# FeB2 (P6/mmm): density as a function of strain along [0001] under uniaxial stress

The question addressed was at what strain along [0001] under uniaxial stress the density of FeB2 (P6/mmm) would be 6.08 g/cm³, with a tolerance of 0.01 g/cm³. It was answered by a series of PBEsol calculations in VASP 6.6.1. The calculations were restricted to -2.4, -1.2, 0, +1.2 and +2.4 %, and no other settings were available.

Starting at −2.4 %, the calculation gave a value of 6.14 g/cm³.

The current value was too high, and because stretching a crystal usually lowers its density, the search turned to the side this implied. At 0 % the result was 6.08 g/cm³.

The value was within the tolerance, so the search concluded after two runs.